Using PBE in VASP, we search for the share of P replaced by As that gives B2PN (P3m1) a maximum zone-centre vibration frequency of 945.5 cm⁻¹, within 1.0 cm⁻¹. At settings other than 0, 33.3, 66.7 and 100 %, no runs could be done.

The search begins at 100 %, and the result there is 938.3 cm⁻¹. With the first run at the limit of the range and its value too low, only the settings on the far side were left to try. 33.3 % came next and gave 958.0 cm⁻¹.

From a straight line through the last two runs, the target should be reached near 76 %. The run at 66.7 %, the nearest available setting, gives 945.3 cm⁻¹. The result lies close enough to 945.5 cm⁻¹ to count as a match, and the search stopped here.